### Setting the mean nearest-neighbour distance of InSb (zinc blende) by biaxial strain in the (111) plane

Calculations with PBE+D4 in CP2K were run to find the biaxial strain in the (111) plane that brings the mean nearest-neighbour distance of InSb (zinc blende) to 2.8346 Å, within 0.0030 Å. For this search, the permitted settings are -2, -1, 0, +1 and +2 % and no others.

Starting at 0 %, the calculation yields 2.8408 Å. It is known that stretching a crystal usually moves its atoms apart. As the current value is too high, the next setting is −1 %, and it gives 2.8255 Å. The search ends without a match. Between −1 % and 0 %, which are neighbours among the available settings, the target of 2.8346 Å is bracketed, yet both results miss the tolerance. The nearer one belongs to 0 % (2.8408 Å), and linear interpolation puts the target at about −0.4 %.